To find, among 13 crystals of three elements, the one with a Debye temperature of 655.81 K, within 20.00 K, I calculated the candidates one by one using SevenNet-l3i5 in SevenNet.

The following table gives the volume per atom of all the candidates, as found in earlier calculations.

```
candidate	volume per atom (Å³)
Sn3PbTe4 (Pm-3m)	33.59
Hf3Mo2N5 (Immm)	11.27
MnCoB2 (P2_1/m)	8.04
ZnCoTe2 (P-3m1)	20.14
ZnCd2Se3 (I-4m2)	27.73
TaSiC2 (P3m1)	12.36
Mg3Al2O6 (R3m)	10.77
GaNi5As (P4/mmm)	12.34
Ta3Al3N8 (P-6)	14.21
Sn4Se5S3 (Cm)	27.02
ZnCuO2 (I4_1/amd)	9.83
Al4CuAg (P4/mmm)	17.89
NiRuGe4 (R-3m)	16.20
```

Among crystals of three elements, a larger volume per atom has mostly gone with a lower Debye temperature in earlier results, which helped decide which candidate to try.

I started with ZnCuO2, whose Debye temperature came out at 379.05 K.

This was too low, which called for a smaller volume per atom. I chose MnCoB2 at 8.04 Å³, and the result was 657.15 K.

This is therefore the crystal the search was meant to find, reached after two runs.